### Search among crystals that contain silicon for a given formation energy

Which of 10 crystals that contain silicon has a formation energy of -3.092 eV/atom within 0.100 eV/atom is determined by PBE calculations in Quantum ESPRESSO, one candidate at a time. Earlier calculations give the volume per atom of each candidate, listed below.

| candidate | structure | volume per atom (Å³) |
|---|---|---|
| Zr2HfSiO8 | Cmm2 | 11.6 |
| Al2SiGeO7 | Cm | 10.7 |
| Ti2NbSi6 | C222 | 14.4 |
| TaMoSi2Ge2 | I4_1md | 15.0 |
| Pd2Si | P-62m | 14.4 |
| HgW6SiSe6 | P-6 | 21.0 |
| Hf2CoPt2Si4 | Imm2 | 17.1 |
| ZrSiO4 | I4_1/a | 10.1 |
| Si14GePb | P-42m | 21.6 |
| RuWSi | P-62m | 14.2 |

In crystals that contain silicon, earlier results link a larger volume per atom mostly to a higher formation energy. This trend guides which candidate comes next.

The search begins with Si14GePb, at 0.095 eV/atom.

To lower the result, Zr2HfSiO8 is chosen for its smaller volume per atom of 11.6 Å³. It gives -3.094 eV/atom.

The result meets the target of -3.092 eV/atom within tolerance, and the search ends with this crystal after two runs.